I want the biaxial strain in the (111) plane at which CdS (zinc blende) has a mean nearest-neighbour distance of 2.5425 Å, to within 0.0020 Å. To find it, I run SevenNet-l3i5 calculations in SevenNet 0.13.0. Only the following settings can be computed: -3, -1.5, 0, +1.5 and +3 %.

A first run at 0 % yields 2.5723 Å.

−3 % is the next setting I try, because the value is too high and stretching a crystal usually moves its atoms apart. It yields 2.5432 Å. With this I have met the target of 2.5425 Å after two runs.